Finding a target mean nearest-neighbour distance for Ti3Ta3Al2C4 (P-3m1) by varying the shear strain between [1-100] and [0001]

Using PET-MAD-S 1.6 in UPET, we calculate the mean nearest-neighbour distance of Ti3Ta3Al2C4 (P-3m1) at several settings of the shear strain between [1-100] and [0001], looking for the one that gives 2.230 Å within 0.001 Å. Runs are available at 0, +1.5, +3 and +4.5 % and at no other settings.

We start at 0 % and get 2.260 Å. The value from the first run, made at the end of the range, is too high. The remaining settings all lie on one side, so +3 % comes next. It yields 2.240 Å.

A linear estimate from the last two runs points to about +4.5 %. The nearest setting available is +4.5 %, and there the result is 2.230 Å. This lies within the tolerance, so we are done.

The table below lists every run described above, in the order in which it was made.

| strain (%) | mean nearest-neighbour distance (Å) |
|---|---|
| 0 | 2.260 |
| 3 | 2.240 |
| 4.5 | 2.230 |